**Finding the share of Ir replaced by Ag that gives Ir (fcc) the density I want**

Which share of Ir replaced by Ag brings the density of Ir (fcc) to 11.38 g/cm³, within 0.60 g/cm³, can be answered with LDA calculations in SIESTA 5.4.2, and that is what was done here. The choice is restricted to 0, 25, 75 and 100 %, since those are the only settings at which runs can be made.

Starting at 75 %, the calculation yields 13.86 g/cm³. The value is above the target. With only one run there is no way to know which direction helps, so a second calculation at 25 % follows and yields 19.81 g/cm³.

A straight line through the last two runs reaches the target at about 96 %. The nearest available setting is 100 %, which gives 11.13 g/cm³. The result is within the tolerance, which ends the search after three runs.